### Selecting from crystals that contain zinc by band gap

The search covers 9 crystals that contain zinc. For each candidate, the unnamed code calculates the band gap with PBE0. The target is 1.9 eV, with a tolerance of 0.1 eV. For each candidate, the volume per atom is already known from earlier calculations. The table shows these values.

```
candidate         volume per atom (Å³)
ZnCdSi2As4 (I-4)                 22.77
Zn2GePbP4 (I-4)                  21.92
ZnPbP2 (I-42d)                   23.89
ZnGeAs2 (I-42d)                  22.71
ZnO (R3m)                        11.92
ZnGeSb2 (I-42d)                  28.56
ZnSe (wurtzite)                  23.11
ZnGeP2 (I-42d)                   20.07
ZnHgSe2 (Cm)                     26.11
```

Earlier results cover crystals that contain zinc. They show that a larger volume per atom mostly comes with a smaller band gap. The workflow uses this to pick candidates.

The search starts with ZnGeP2. The result is 2.6 eV.

The value exceeds the target. A crystal with a larger volume per atom is chosen next: ZnPbP2, at 23.89 Å³. It gives 1.2 eV.

A straight line through the last two results puts the target at a volume per atom of about 21.98 Å³. Among the remaining candidates, Zn2GePbP4 comes nearest, at 21.92 Å³. It gives 1.9 eV.

The target of 1.9 eV is met by this crystal. The search stops after three runs.